### Tuning the lattice parameter a of La3YO6 (Pm) by share of La replaced by Lu

At which share of La replaced by Lu does La3YO6 (Pm) have a lattice parameter a of 5.73 Å, within 0.01 Å? This is determined with PBEsol calculations in CP2K 2026.2. Only the following settings are available for runs: 0, 33.3, 66.7 and 100 %.

A first calculation at 66.7 % yields 5.82 Å. Above target, direction unknown. Next run at 33.3 %: 5.85 Å. Reversing direction to 100 % gives 5.73 Å. That meets the target within the tolerance. The search stops here after three runs.